Selecting one of the crystals of space group R-3m that contain germanium by its shear modulus

The task: find, among 9 crystals of space group R-3m that contain germanium, one with a shear modulus of 41.4 GPa, to within 3.0 GPa. Each candidate is calculated separately with SevenNet-0 in SevenNet 0.13.0.

The table lists the volume per atom for each candidate. These values come from earlier calculations.

| candidate | volume per atom (Å³) |
|---|---|
| MgGeN2 | 9.870 |
| Pd3GePb2 | 19.692 |
| Ge2SeS | 21.704 |
| Zr3GeO8 | 10.929 |
| In2Pd3Ge | 17.776 |
| SiGe5N8 | 9.953 |
| Cs4TiGeCl12 | 33.101 |
| Nb2GeC | 14.678 |
| Zr3Ge3N8 | 12.129 |

For crystals of space group R-3m that contain germanium, a larger volume per atom mostly means a lower shear modulus. We use this to choose the next candidate.

The first candidate is In2Pd3Ge. Its shear modulus comes out at 15.3 GPa.

This is too low. So the next crystal should have a smaller volume per atom. We take Zr3Ge3N8, with volume per atom 12.129 Å³. It gives 76.4 GPa.

A straight line through the last two results reaches the target at a volume per atom near 15.364 Å³. The closest candidate still left is Nb2GeC (14.678 Å³), which gives 53.6 GPa.

Result: no match. By the search rule and the data so far, the volume per atom should lie between 14.678 Å³ and 17.776 Å³. The remaining candidates all fall outside this range. Closest result: Nb2GeC, with 53.6 GPa.